At which biaxial strain in the (010) plane does the mean nearest-neighbour distance of ZnAl4Ag2Pd (Amm2) reach 2.6485 Å, within 0.0020 Å? We answer this with PET-MAD-S 1.6 calculations in UPET 0.3.1. The choice of setting is limited to -1.6, -0.8, 0, +0.8 and +1.6 %.

We start at 0 %. The result is 2.6388 Å. The current result is too low. It is known that stretching a crystal usually moves its atoms apart. This points to +1.6 %, which gives 2.6622 Å. A linear estimate from the last two runs puts the target near +0.66 %. We run at +0.8 %, the closest setting, and get 2.6498 Å. This is within the tolerance, so the search ends.